From a set of 14 crystals of two elements, a crystal with an elastic constant C44 of 29.21 GPa is sought, with a tolerance of 6.00 GPa. The elastic constant C44 is computed for one candidate at a time using PBEsol in VASP. Earlier calculations provide the volume per atom for every candidate, as summarised in the following table.

\begin{tabular}{lrr}
\hline
candidate & structure & volume per atom (Å³) \\
\hline
CoF2 & rutile & 11.279 \\
Hf2Cd & I4/mmm & 20.911 \\
Si9Sn & I-4m2 & 21.297 \\
GdMn & CsCl type & 21.068 \\
InNi3 & I4/mmm & 12.479 \\
InN & zinc blende & 15.522 \\
SnP & rock salt & 20.982 \\
AlAg & NiAs type & 16.247 \\
Ni4Re & I4/m & 11.075 \\
Ir2P & antifluorite & 14.171 \\
YC2 & P6/mmm & 9.657 \\
MnO & rock salt & 10.232 \\
Si5Sn & P3m1 & 22.181 \\
WN & NiAs type & 9.969 \\
\hline
\end{tabular}

Earlier results for crystals of two elements show that those with a larger volume per atom mostly have a lower elastic constant C44. This relation is used to guide the choice of candidates.

MnO is taken as the first candidate. The calculated elastic constant C44 is 62.45 GPa. The value lies above the target. The search therefore moves to Ir2P, whose volume per atom of 14.171 Å³ is larger, and obtains 54.39 GPa. As the result is too high, a candidate with a larger volume per atom is taken next. For AlAg (16.247 Å³), the calculation gives 33.52 GPa. This crystal is therefore the one sought, and the search ends after three runs.